Target volume per atom for MgCO3 (R-3c) and the biaxial strain in the (0001) plane that yields it

The volume per atom of MgCO3 (R-3c) depends on the biaxial strain in the (0001) plane. Which biaxial strain in the (0001) plane gives 9.13 Å³, within 0.01 Å³? PET-MAD-S 1.6+D3(BJ) calculations in UPET are used to find out. Runs are available only at -1, -0.5, 0, +0.5 and +1 %.

Run 1 at 0 % gives 9.18 Å³.

The value is too high, and stretching a crystal usually gives it more volume. So -0.5 % comes next. It gives 9.12 Å³.

That is close enough to 9.13 Å³. Search done after two runs.

By interpolation between runs, the setting for exactly 9.13 Å³ is about -0.417 %.